The volume per atom of S (Pm-3m) was to be brought to 16.3 Å³, within 0.2 Å³, by choice of the share of S replaced by Se. The runs used LDA in VASP. No runs were possible between or beyond the listed settings, which were 0, 25, 50, 75 and 100 %.

The first run, at 75 %, gave 20.1 Å³.
Too high so far. One run alone could not show the direction, and a second was made at 100 %, with 21.3 Å³.
The wrong way: a run on the other side, at 50 %, gave 18.9 Å³.
The right way, but not far enough: a run at 25 %, further along, gave 17.6 Å³.
Still short of the target after a step in the right direction, the search continued to 0 %. It gave 16.3 Å³.
That met the target of 16.3 Å³ within the tolerance, so the search stopped.